### Finding the number of layers that gives WS2 (P6_3/mmc) a target electron affinity

This section determines the number of layers for which WS2 (P6_3/mmc) attains an electron affinity of 3.46 eV, to within 0.01 eV, using HSE06@PBE calculations in GPAW. The crystal structures used here had been relaxed beforehand with rev-vdW-DF2. For this question, the available settings are 1, 2, 3 and 4 layers. Runs at any setting in between cannot be made.

The first calculation, at 3 layers, gives 3.67 eV.

Because the result is too high and a single run cannot reveal the direction to take, a further calculation follows at 1 layer. It gives 3.45 eV.

This result lies close enough to the target, so no further runs are needed.